The aim here is to find which of 10 films that contain magnesium has an electron affinity of 0.974 eV within 0.050 eV, calculating the electron affinity with revTPSS in VASP for one candidate at a time. The crystal structures used here had been relaxed beforehand with r2SCAN. Known from earlier work, the band gap of each candidate appears in the table below.

```
candidate          crystal structure    film  band gap (eV)
Mg4Se3S(11-20)                 P-6m2  11.1 Å           2.55
MgTi2O5(001)                    Cmcm  15.0 Å           2.41
SrMgSe2(110)                  P4/mmm  14.8 Å           1.26
MgTe2(110)                      Pa-3   9.9 Å           1.22
MgSe(11-20)                 wurtzite   8.4 Å           3.21
MgScGaO4(11-20)                  R3m   4.9 Å           3.18
MgCd2Te2Se(11-20)               P3m1   8.9 Å           1.95
Mg3SnPb2Se6(010)                C2/m  18.5 Å           0.49
MgHgTe2(11-20)                   R3m   4.6 Å           2.12
MgSiO3(0001)                     R-3   4.6 Å           3.33
```

Since earlier results for films that contain magnesium mostly pair a larger band gap with a smaller electron affinity, candidates were chosen with this in mind.

The search begins with MgHgTe2(11-20), which gives an electron affinity of 3.410 eV. Being too high, the result leads to MgSiO3(0001), a candidate with a larger band gap of 3.33 eV. Its calculation gives 0.971 eV. That matches 0.974 eV within the tolerance, so this crystal is the one being looked for.